### Choosing the biaxial strain in the (001) plane that gives HfNiSi (half-Heusler) its target strain normal to the plane

Task: determine the biaxial strain in the (001) plane for which the strain normal to the plane of HfNiSi (half-Heusler) equals 2.16 % to within 0.20 %, using PBEsol calculations in CP2K. The runs are restricted to -3, -1.5, +1.5 and +3 %, and no other settings are available.

A first calculation at -1.5 % yields 1.07 %. The value so far is too low. Since a crystal that is stretched in a plane usually gets thinner across it, the next setting to try is -3 %, which gives 2.24 %.

This is within the tolerance of the target, so the search ends here. By interpolation, the setting for exactly 2.16 % is about -2.90 %.